**Searching crystals that contain boron for a chosen density**

Calculations with r2SCAN+rVV10 in VASP 6.6.1 search 11 crystals that contain boron for a density of 5.7 g/cm³, within 0.2 g/cm³, one candidate at a time. The following table gives the known mean atomic mass of all candidates.

```
candidate  structure  mean atomic mass (u)
BSe             R-3m                  44.9
InBAsP           R3m                  57.9
GaBP2          P-6m2                  35.6
InB2Sb3         Fmm2                  83.6
Sc3PbB         Pm-3m                  70.6
CrB             Cmcm                  31.4
AlB2N3          C2/m                  15.1
NbB2          P6/mmm                  38.2
B3PN2          P-6m2                  15.2
InBPN           P3m1                  42.7
AlB2N3          Fmm2                  15.1
```

Earlier results for crystals that contain boron show that those with a higher mean atomic mass mostly have a higher density, and this guides the choice of the next candidate. The search starts with AlB2N3 (Fmm2), whose density comes out at 2.5 g/cm³. To raise the result, the next candidate is InBAsP, whose mean atomic mass of 57.9 u is higher. It gives 5.3 g/cm³. From the last two results, a linear estimate places the target at a mean atomic mass of about 64.0 u. We choose Sc3PbB, whose mean atomic mass of 70.6 u is nearest, and obtain 5.8 g/cm³. This crystal is the one the search looks for, so the search ends.